Finding the biaxial strain in the (100) plane at which Ga2In2TeSe3 (Cm) reaches a target volume per atom

We look for the biaxial strain in the (100) plane that brings the volume per atom of Ga2In2TeSe3 (Cm) to 28.89 Å³ (tolerance 0.05 Å³), using PBE+D3(BJ) in the unnamed plane-wave code. Runs are possible only at 0, +1, +2 and +3 %.

At 0 %, the first result is 28.20 Å³.

The current result is too low. It is known that stretching a crystal usually gives it more volume. This points to +2 %, which gives 28.89 Å³. This meets the target of 28.89 Å³ within the tolerance, and the search stops.